Which of the films that contain oxygen has the wanted ionisation energy

Our goal is an ionisation energy of 6.602 eV, within 0.200 eV, among 17 films that contain oxygen. We run PBE in VASP on one candidate at a time. Here are the mean nearest-neighbour distances of the candidates, all from earlier calculations.

| candidate | crystal structure | film | mean nearest-neighbour distance (Å) |
|---|---|---|---|
| KLaTi2O6(100) | I-42m | 11.1 Å | 2.01 |
| ZrHfO4(010) | Pc | 5.1 Å | 2.01 |
| CdO(110) | zinc blende | 5.5 Å | 2.14 |
| Na2HgO2(100) | I4/mmm | 3.5 Å | 2.07 |
| ZrTiO4(010) | P2_12_12 | 10.3 Å | 1.91 |
| BaO(110) | rock salt | 9.9 Å | 2.65 |
| Zr3Ti3Se4O8(001) | – | 8 Å, Se at the surface | 2.07 |
| Ba2LaNbO6(010) | C2/m | 6.1 Å | 2.15 |
| ZnBeO2(110) | I-42d | 4.6 Å | 1.65 |
| HfTiO4(001) | P2_1/c | 10.4 Å | 1.91 |
| InCuO2(11-20) | P3m1 | 7.0 Å | 1.99 |
| LaLuO3(11-20) | P3m1 | 7.5 Å | 2.18 |
| Li2O(110) | antifluorite | 11.5 Å | 1.97 |
| MgZnO2(10-10) | R-3m | 5.3 Å | 1.93 |
| NaTaO3(001) | Pnma | 5.5 Å | 1.98 |
| ScInO3(10-10) | P6_3/mmc | 12.0 Å | 2.08 |
| YTaO4(010) | P2/c | 11.1 Å | 1.97 |

We can use a trend from earlier results here. For films that contain oxygen, those with a larger mean nearest-neighbour distance mostly have a lower ionisation energy. We start with Ba2LaNbO6(010), which gives 4.567 eV. To bring the result up, we choose HfTiO4(001), whose mean nearest-neighbour distance of 1.91 Å is smaller. Its result is 6.553 eV. With this result, the crystal we were after has been found.